The task is to find, among 13 films with (100) faces, a crystal whose minimum direct gap is 1.0 eV within 0.1 eV. I run PBEsol in the unnamed code for one candidate after another.

Earlier calculations give the mean nearest-neighbour distance for each candidate, as listed here.

```
candidate           crystal structure    film  mean nearest-neighbour distance (Å)
KAuS(100)                        Cmcm   6.3 Å                                 2.58
Cs2NbCuSe4(100)                  Fddd   5.7 Å                                 2.66
GaInSb2(100)                   Pmn2_1   8.9 Å                                 2.69
ZnAlNO(100)                    Pca2_1  13.7 Å                                 1.84
Ag2HgSiTe4(100)                 I-42m   9.4 Å                                 2.59
Sc2GaN3(100)                   Cmc2_1  16.1 Å                                 2.00
Na3LiAgBr2Cl3(100)               Imm2   4.0 Å                                 2.54
YSc2InN4(100)                   I-4m2  11.6 Å                                 2.22
LiGeBO4(100)                      I-4   9.0 Å                                 1.57
In2CuAgTe2Se2(100)                 C2  12.2 Å                                 2.52
ZrHf3O8(100)                     Cmmm  10.3 Å                                 2.01
Sc4AlN5(100)                     I4/m  10.4 Å                                 2.09
SiGeN2O(100)                     P2_1   4.8 Å                                 1.66
```

Among films with (100) faces, earlier results show that a larger mean nearest-neighbour distance mostly comes with a smaller minimum direct gap. So I use the mean nearest-neighbour distance to decide which candidate to try. For Ag2HgSiTe4(100), the first candidate, I get a minimum direct gap of 0.6 eV. The result is below the target. I therefore choose In2CuAgTe2Se2(100), with a smaller mean nearest-neighbour distance of 2.52 Å, and get 0.7 eV. From a linear estimate through the last two results, I expect the target near a mean nearest-neighbour distance of 2.31 Å. The closest remaining candidate is YSc2InN4(100), at 2.22 Å. It yields 1.0 eV. This is the crystal I was looking for, so the search ends after three runs.